# Which strain along [1-100] under uniaxial stress gives the wanted mean nearest-neighbour distance for Gd2O3 (P-3m1)

The question was which strain along [1-100] under uniaxial stress brings the mean nearest-neighbour distance of Gd2O3 (P-3m1) to 2.2982 Å, give or take 0.0020 Å. I answered it with r2SCAN runs in the unnamed plane-wave code. Keep in mind that the settings are limited to -4.5, -3, -1.5 and 0 %.

At 0 %, the result was 2.3132 Å. So far the value is too high. Since stretching a crystal usually moves its atoms apart, the next setting should be −3 %. It gives 2.2834 Å. Drawing a straight line through the last two points gives about −1.5 %. The closest I could run was −1.5 %, which gave 2.2977 Å. This lies within the tolerance of the target. The search took three runs.